## Screening of crystals of three elements for a target minimum direct gap

The question addressed is which of 12 crystals of three elements has a minimum direct gap of 5.04 eV, within 0.20 eV. The minimum direct gap is calculated one candidate at a time with HSE06 in VASP. Before the values were calculated, the structures were relaxed with PBE+D3(BJ).

The mean atomic mass of each candidate is already known and is listed below.

```
candidate  structure  mean atomic mass (u)
HfTiS4          P2/m                 59.10
MoTeS            R3m                 85.20
Bi2Se2S         R-3m                121.59
Sb8Te3Se9         Pm                103.38
MgTiO3          P4mm                 24.03
GaInSe2        P-6m2                 85.62
BaSnF4        P4/nmm                 55.34
ZrNCl           R-3m                 46.89
YScO3           P3m1                 36.37
CdIBr          P-4m2                106.40
MgHgS10         C2/m                 45.46
HfSnO4         P-3m1                 60.20
```

The selection is guided by a trend seen in earlier results for crystals of three elements: where the mean atomic mass is higher, the minimum direct gap is mostly smaller.

A first calculation was made for MgHgS10, giving 0.95 eV.

The value is too low. The search moves to a lower mean atomic mass. For MgTiO3, with 24.03 u, the result is 4.97 eV.

This is the crystal that was looked for, and no further candidates are examined. In total, two runs were required.